Formation energy among crystals that contain phosphorus

Among 9 crystals that contain phosphorus, the target is a formation energy of −0.18 eV/atom to within 0.03 eV/atom. Calculations use SevenNet-l3i5 in SevenNet 0.13.0 and treat one candidate at a time.

Earlier calculations already provide the volume per atom for each candidate. These values are:

| candidate | structure | volume per atom (Å³) |
|---|---|---|
| Al4SbAs2P | P3m1 | 24.4 |
| AlPO4 | I-4 | 16.3 |
| In4AsP3 | P3m1 | 27.2 |
| YRu2P2 | I4/mmm | 15.8 |
| In5SbAs3P | R3m | 30.4 |
| Al7As4P3 | C2 | 22.2 |
| TaNbMo2P4 | P3m1 | 15.4 |
| AlInAsP | Pmm2 | 24.9 |
| ZnPbPF | P4/nmm | 18.2 |

Earlier results for crystals that contain phosphorus show that those with a larger volume per atom mostly have a higher formation energy. This guides the choice of candidates. Candidate 1, ZnPbPF, yields −0.95 eV/atom. To bring the value up, Al4SbAs2P is chosen for its larger volume per atom of 24.4 Å³. It yields −0.42 eV/atom. A straight line through the last two results puts the target at a volume per atom of about 27.2 Å³. Of the remaining crystals, In4AsP3 comes nearest (27.2 Å³) and gives −0.22 eV/atom. Since the value is below the target, the next candidate has a larger volume per atom: In5SbAs3P at 30.4 Å³, giving −0.19 eV/atom. This crystal meets the target of −0.18 eV/atom, and the search stops here.